A Fermi velocity of 4.03 ×10⁵ m/s, within 0.06 ×10⁵ m/s, is the target for a search among 8 crystals of space group P-4m2. Each candidate is calculated in turn with WC in FLEUR. Structural relaxation had been carried out separately, with PBEsol, prior to these calculations.

Values of mean atomic mass, already known, are tabulated for the candidates below.

| candidate | mean atomic mass (u) |
|---|---|
| TiVC2 | 30.7 |
| BSbN2 | 40.1 |
| TaSnC2 | 80.9 |
| NbSnC2 | 58.9 |
| B2SbN | 39.3 |
| WSiC2 | 59.0 |
| MoSiC2 | 37.0 |
| AlSbAs2 | 74.6 |

Earlier results for crystals of space group P-4m2 show that those with a higher mean atomic mass mostly have a higher Fermi velocity. For crystals of space group P-4m2, this is used to guide the choice.

Calculation of the first candidate, NbSnC2, yields 4.21 ×10⁵ m/s. With the result too high, B2SbN is calculated next, as its mean atomic mass of 39.3 u is lower. The value obtained is 6.36 ×10⁵ m/s. Contrary to the rule of thumb, the value for B2SbN lies further from the target. The mean atomic mass is therefore not the only factor, and the search goes on. A lower mean atomic mass is sought because the last value is too high. The candidate TiVC2 (30.7 u) is taken and gives 3.80 ×10⁵ m/s. From a straight line through the two most recent points, a mean atomic mass of about 31.5 u is expected to meet the target. Among those left, MoSiC2 (37.0 u) is nearest, and its result is 3.97 ×10⁵ m/s. This is the crystal that was looked for. The search is concluded after four runs.